At what biaxial strain in the (111) plane does ErSb (rock salt) reach a strain normal to the plane of −1.275 %, within 0.300 %? To find out, I run calculations with PBE in VASP. The setup allows runs at -2, -1, +1 and +2 %, with no settings in between or beyond these.

I start at −2 %, which gives 2.868 %. The value so far is too high. Since a crystal that is stretched in a plane usually gets thinner across it, the next run moves to +1 %, which gives −1.421 %. That is close enough to the target of −1.275 %, and the search stops after two runs. To reach exactly −1.275 %, the interpolation between runs suggests about +0.90 %.